This search concerns Mg2Pb (antifluorite). We want the strain along [001] under uniaxial stress at which its transverse strain is 1.01 %, within 0.09 %. All runs use PW91 in SIESTA. You can run the calculation at -3, -1.5, +1.5 and +3 %, but at no other setting.

Run 1 is at -1.5 %. We get 0.43 %. With -3 % we get 0.98 %. We chose this setting because the last value was too low and a crystal that is stretched in one direction usually shrinks across it. This is close enough to 1.01 %. We stop after two runs.